**Finding the biaxial strain in the (11-20) plane that gives Al3Ni2 (R-3m) a chosen density**

The aim is to find the biaxial strain in the (11-20) plane that gives Al3Ni2 (R-3m) a density of 4.94 g/cm³, to within 0.01 g/cm³. Runs with PBEsol in VASP 6.6.1 settle the question. Runs are available only at the following settings: 0, +1, +2 and +3 %.

Starting at +2 %, the calculation gives 4.83 g/cm³. Going to +1 % is the natural next step, because the value is too low and stretching a crystal usually lowers its density. The run at +1 % gives 4.88 g/cm³. A linear estimate based on the last two runs suggests −0.2 %. Since 0 % is the nearest setting available, that is where the next run goes. It gives 4.94 g/cm³. That is within the tolerance, so the search ends here.